In this exercise, the biaxial strain in the (010) plane is varied until the density of states near the Fermi level of Co3Si2Ge (Cmmm) equals 0.819 states/eV per atom within 0.002 states/eV per atom. The values are calculated with PBEsol using GPAW 26.7.0. Calculations are available only at the following settings: -2, -1, 0, +1 and +2 %.

The first run, at −2 %, gives 0.814 states/eV per atom. The first run was placed at one end of the range of settings, and its result came out too low. Only settings on one side are left to try, so the search moves to 0 %, which gives 0.837 states/eV per atom. The target lies between the results at −2 % and 0 %. We therefore try −1 %, which lies between them, and obtain 0.820 states/eV per atom. At −1 % we obtain 0.820 states/eV per atom, which is within the required tolerance of the target. This concludes the search after three runs.

The runs described above are collected in the following table, in the order in which they were carried out.

```
strain (%)  DOS within 0.2 eV of the Fermi level (states/eV per atom)
−2                                                              0.814
0                                                               0.837
−1                                                              0.820
```